For SrRuO3 (I4/mcm) we are looking for the biaxial strain in the (001) plane that gives an in-plane stress of 1.26 GPa, with a tolerance of 0.30 GPa. The calculations use MACE-MPA-0 in MACE 0.3.16. The settings we can run are -1.6, -0.8, +0.8 and +1.6 %, and those are the only ones available to us.

The first run is at -1.6 %, and it gives -2.91 GPa. The result is too low. It helps to recall that more stretching needs more tensile stress. Following that, we try +0.8 %, which gives 1.34 GPa. This result is close enough to the target of 1.26 GPa, which ends the search.